Calculations with r2SCAN in VASP, done one candidate at a time, are used to find which of 10 crystals of space group P4/mmm has a formation energy of -2.3046 eV/atom within 0.0900 eV/atom.

Each candidate's mean nearest-neighbour distance, taken from earlier calculations, is shown in the following table.

| candidate | mean nearest-neighbour distance (Å) |
|---|---|
| TaNbSi2 | 2.566 |
| Na4ReSN2 | 2.321 |
| Ba4Sn5PbO15 | 2.229 |
| CaTl2Sn | 3.359 |
| TiVPb2O6 | 2.110 |
| Zn3SnTe4 | 2.840 |
| Ba2ScBiO6 | 2.238 |
| Y2Ga8Co | 2.733 |
| NbAg | 2.760 |
| SrCa2PN | 2.595 |

Within crystals of space group P4/mmm, earlier results link a larger mean nearest-neighbour distance to a higher formation energy in most cases, which guides the choice of candidates.

SrCa2PN comes first. Its formation energy is -1.1250 eV/atom.

Since the result exceeds the target, Ba4Sn5PbO15 follows, its mean nearest-neighbour distance being smaller at 2.229 Å. The result is -2.3162 eV/atom.

This crystal matches the target of -2.3046 eV/atom and is the one that was looked for. The search ends after two runs.